### Screening crystals that contain iron for a chosen longitudinal speed of sound

Here 9 crystals that contain iron are screened for a longitudinal speed of sound of 5.17 km/s, with a tolerance of 0.04 km/s, by calculating one candidate after the other with EAM in LAMMPS.

The table below gives the mean atomic mass of each candidate, which is already available.

```
candidate            mean atomic mass (u)
Fe3CoNiPt (P3m1)                    80.04
Fe4Ni3 (C2/m)                       57.07
Fe2Ni9Pt (P4/mmm)                   69.58
Fe4Ni2PdPt (P4/mmm)                 80.28
Fe4Co2NiPt (C2/m)                   74.38
Fe2Co5 (C2/m)                       58.05
FeCoNi2 (P-3m1)                     58.04
Fe7PdPt8 (Cmmm)                    128.62
Fe2Ni3Pd3 (Pm)                      75.88
```

Earlier results for crystals that contain iron show that those with a higher mean atomic mass mostly have a lower longitudinal speed of sound, which helps guide the choice of the next candidate.

1. The first candidate is Fe4Ni3, and its longitudinal speed of sound comes out at 6.04 km/s.
2. The result is too high, so a crystal whose mean atomic mass is higher comes next. That is Fe4Ni2PdPt (80.28 u), which gives 4.43 km/s.
3. A linear estimate from the last two results points to a mean atomic mass of roughly 69.61 u. The nearest remaining crystal is Fe2Ni9Pt (69.58 u), and its result is 5.11 km/s.
4. As the result lies below the target, the search continues with Fe2Co5, where the mean atomic mass is lower at 58.05 u, and obtains 5.13 km/s.

This crystal fits the requirement, so no further candidates need to be checked.